Target: a longitudinal speed of sound of 8.45 km/s, within 0.10 km/s. Candidates: 11 crystals of space group C2/m that contain nitrogen. Method: PBE in the unnamed plane-wave code, one candidate per run.

Earlier calculations provide the following values of mean nearest-neighbour distance.

| candidate | mean nearest-neighbour distance (Å) |
|---|---|
| Ti6AlN7 | 2.069 |
| YSc4N5 | 2.236 |
| ZrHfN2 | 2.270 |
| Ti2AlN3 | 2.045 |
| Sc4InN5 | 2.229 |
| Ga3AlN4 | 2.089 |
| YAl5N6 | 2.047 |
| Sc4AlGaN6 | 2.176 |
| Sc6AlN7 | 2.191 |
| CaMg2AsN | 2.255 |
| Sc2AlN3 | 2.151 |

For crystals of space group C2/m that contain nitrogen, mean nearest-neighbour distance and longitudinal speed of sound mostly move in opposite directions in earlier results. A larger mean nearest-neighbour distance therefore suggests a lower longitudinal speed of sound.

First, ZrHfN2: the longitudinal speed of sound is 6.63 km/s. Since the value is too low, we try Sc4AlGaN6. Its mean nearest-neighbour distance of 2.176 Å is smaller. The result is 8.94 km/s. A linear estimate from the last two results points to a mean nearest-neighbour distance near 2.196 Å. The closest remaining candidate is Sc6AlN7 (2.191 Å). Its result is 9.79 km/s. For Sc6AlN7, the value went the wrong way. The mean nearest-neighbour distance alone does not decide the result. We continue. Since the value is too high, we try CaMg2AsN. Its mean nearest-neighbour distance of 2.255 Å is larger. The result is 5.43 km/s. A straight line gives about 2.211 Å for the mean nearest-neighbour distance. Among the remaining crystals, Sc4InN5 (2.229 Å) is nearest. The result is 8.41 km/s. The tolerance is met. The search is complete after five runs.